**Finding the strain along [1-100] under uniaxial stress that gives WMo3 (R-3m) a chosen density**

We look for the strain along [1-100] under uniaxial stress that gives WMo3 (R-3m) a density of 12.23 g/cm³, to within 0.01 g/cm³. Each run is a PBE calculation in VASP. Each run must use one of the listed settings. These are -2.4, -1.2, 0, +1.2 and +2.4 %.

We start at 0 %. The result is 12.31 g/cm³.

We know that stretching a crystal usually lowers its density. The current value is too high. This points to +2.4 % as the next setting. The result is 12.20 g/cm³.

Next comes a linear estimate. The last two runs point to about +1.7 %. At +1.2 %, the closest setting, the result is 12.25 g/cm³.

So no available setting works. The neighbours +1.2 % and +2.4 % bracket 12.23 g/cm³, but both results fall outside the tolerance. +1.2 % is closest, with 12.25 g/cm³. A straight line through the two results meets the target at roughly +1.7 %.